On the share of Ag replaced by Pd required for a given density of InAg3Au (Cm)

The question considered here is which share of Ag replaced by Pd gives InAg3Au (Cm) a density of 12.37 g/cm³, to within 0.06 g/cm³. It is answered with PBEsol calculations carried out in Quantum ESPRESSO 7.5. The set of settings at which calculations were possible is limited to 0, 16.7, 50, 83.3 and 100 %.

At 100 %, the initial run yields 12.93 g/cm³. A value that is too high at an extreme setting leaves only one direction open. Accordingly, 83.3 % was examined next, and it gave 12.75 g/cm³.

Drawing a straight line through the two most recent results suggests about 48 %. The run is therefore made at 50 %, the nearest available setting, and yields 12.38 g/cm³. The target is thus reached within the tolerance, and the search ends here.